### Protocol: selecting one of the crystals that contain niobium by its density of states near the Fermi level

Aim: a crystal among 12 crystals that contain niobium with a density of states near the Fermi level of 0.20 states/eV per atom, within 0.02 states/eV per atom. Method: r2SCAN+rVV10 in VASP, one candidate at a time. Before these calculations, I had relaxed the crystal structures with r2SCAN.

Known beforehand is the mean atomic mass of each candidate, as listed here:

| candidate | structure | mean atomic mass (u) |
|---|---|---|
| HfTiNb2Si4 | Pmmm | 66 |
| Sr2TiNbO6 | P4/mmm | 41 |
| NbMo2 | P-3m1 | 95 |
| NbRh3 | Cu3Au type | 100 |
| NbAl3 | I4/mmm | 43 |
| TaNb2N3 | Cm | 68 |
| Zr3Nb2N5 | R-3m | 53 |
| ScNbCS | R3m | 45 |
| NbPt2Mo5 | P-4m2 | 120 |
| NbMoN2 | R-3m | 54 |
| Sr2NbSnO6 | I4/m | 48 |
| YNbCS | R3m | 56 |

Guide for the search: among crystals that contain niobium, earlier results show that a higher mean atomic mass mostly comes with a higher density of states near the Fermi level. Run 1: Zr3Nb2N5, with a density of states near the Fermi level of 0.37 states/eV per atom. With the result above the target, I go to a lower mean atomic mass and calculate Sr2TiNbO6 (41 u). It gives 0.20 states/eV per atom. This is the crystal sought. The search is complete.